**Finding a wanted formation energy among crystals that contain scandium**

I have 12 crystals that contain scandium to choose from and want one with a formation energy of −3.157 eV/atom, within 0.090 eV/atom. The formation energy is calculated with PBE in GPAW, candidate by candidate. The following table lists the mean nearest-neighbour distance for every candidate, as known from earlier calculations.

| candidate | mean nearest-neighbour distance (Å) |
|---|---|
| ScGa3Ge2S8 (C222) | 2.47 |
| Sc2SO2 (I4/mmm) | 2.27 |
| ScTaC2 (R-3m) | 2.25 |
| LuScSi2O7 (C2) | 1.74 |
| CsScCl3 (cubic perovskite) | 2.80 |
| KScHfSnO6 (Pm) | 2.08 |
| YSc2N3 (P-3m1) | 2.31 |
| ScTaPb2O6 (Pmm2) | 2.06 |
| Sc2AlBiO6 (R3) | 2.02 |
| BaSc2SnO6 (R32) | 2.06 |
| ScGa (CsCl type) | 2.91 |
| ScCuF4 (R-3m) | 2.15 |

For crystals that contain scandium, earlier results suggest that the formation energy is mostly higher where the mean nearest-neighbour distance is larger. I let this guide the search.

I begin the search with BaSc2SnO6 and obtain a formation energy of −2.632 eV/atom. To bring the value down, I go to a crystal with a smaller mean nearest-neighbour distance: LuScSi2O7 (1.74 Å). It gives −3.122 eV/atom. That matches the target of −3.157 eV/atom, and I stop after two runs.